Which biaxial strain in the (0001) plane brings the minimum direct gap of Ti3Cu2P6TeO24 (R3) to 0.709 eV, give or take 0.007 eV? Runs with PBEsol in the unnamed code settle it. The available runs cover -1.5, 0, +1.5 and +3 % and nothing in between.

The search opens at 0 %, where the result is 0.648 eV.

The result lies below the target, and one run cannot tell whether to raise or lower the setting. A second run at -1.5 % probes this and gives 0.624 eV.

A linear estimate based on the last two runs lands at about +3.8 %, so the next run uses +3 %, the nearest available setting. It gives 0.758 eV.

Treating the change between the last two runs as linear, we expect the target near +1.4 %. The run at +1.5 %, the nearest available, gives 0.707 eV.

The value meets the target of 0.709 eV within the tolerance. The search is complete after four runs.